**Search over biaxial strain in the (0001) plane for the band gap of AlCuAsCl (R3m)**

Calculations with PBEsol+U in VASP determine the biaxial strain in the (0001) plane at which the band gap of AlCuAsCl (R3m) comes to 1.53 eV, within 0.02 eV. The available settings are limited to -2.4, -1.2, 0, +1.2 and +2.4 %.

A first calculation at +1.2 % yields 1.48 eV.

The first value falls short of the target. A run at 0 % is needed to show the direction and yields 1.41 eV.

A linear estimate points to roughly +2.1 %, so the next run is at the nearest setting, +2.4 %. It gives 1.53 eV.

The target of 1.53 eV is met within the tolerance, and the search is complete.